There are 9 candidates, all crystals that contain antimony. The goal is an effective electron mass of 0.628 mₑ, with a tolerance of 0.030 mₑ. Calculations use PBE in Quantum ESPRESSO 7.5, one crystal at a time. Earlier calculations supply the band gap for each candidate. The table below gives them.

```
candidate    structure  band gap (eV)
Ba2BiSbO6        Fm-3m           1.64
B6Sb3AsP2         P31m           0.30
Zr4Co4BiSb3      P-43m           1.02
LaBeSbO         P4/nmm           0.54
Cs3SbAsCl9        P3m1           2.51
Al3In2Sb4As       Imm2           0.30
TaNbSb2O10          P1           2.12
Li3Sb         P6_3/mmc           0.50
CuSbF4            R-3m           0.93
```

The choice is guided by earlier results for crystals that contain antimony. There, a larger band gap usually means a larger effective electron mass.

1. The search starts with Cs3SbAsCl9. The result is 0.716 mₑ.
2. That is too high. The next candidate has a smaller band gap: TaNbSb2O10, at 2.12 eV. It gives 0.686 mₑ.
3. Linear estimate for the band gap: about 1.37 eV. Nearest remaining candidate: Ba2BiSbO6, at 1.64 eV. Result: 0.315 mₑ.

The target of 0.628 mₑ was not reached. The results point to a band gap between 1.64 eV and 2.12 eV for the wanted crystal. This follows from the rule that guided the search. No untried candidate has a band gap in that window. The best result was 0.686 mₑ, for TaNbSb2O10.